This record asks which of 12 crystals of space group I-4 has a formation energy of −2.34 eV/atom, to within 0.10 eV/atom. The formation energy is calculated for one candidate at a time with PBE in VASP.

Earlier calculations give the following values of mean nearest-neighbour distance for the candidates:

| candidate | mean nearest-neighbour distance (Å) |
|---|---|
| Zr2HfSiO8 | 1.89 |
| BPO4 | 1.48 |
| MgCu2GeTe4 | 2.63 |
| Si9Ge | 2.37 |
| Al5AsN4 | 1.97 |
| Ca2WSeO8 | 1.86 |
| Al4GaP5 | 2.38 |
| Mg4NbInO8 | 1.91 |
| Ga2CdTe4 | 2.70 |
| VBi2PO8 | 1.78 |
| ZrTiSi2O8 | 1.74 |
| Ga2CdSe4 | 2.49 |

Earlier work on crystals of space group I-4 suggests that their mean nearest-neighbour distances and formation energies mostly rise together, a larger mean nearest-neighbour distance going with a higher formation energy. That guided the selection here. The first candidate is Zr2HfSiO8, with a formation energy of −3.27 eV/atom. As the result falls short of the target, the next candidate has a larger mean nearest-neighbour distance. Si9Ge (2.37 Å) yields 0.01 eV/atom. On a linear estimate the target corresponds to a mean nearest-neighbour distance of about 2.03 Å. Among those left, Al5AsN4 lies closest with 1.97 Å. Its result is −1.01 eV/atom. The value is above the target, so Mg4NbInO8 is chosen for its smaller mean nearest-neighbour distance of 1.91 Å. Its result is −2.41 eV/atom. That matches −2.34 eV/atom closely enough, so the search stops after four runs.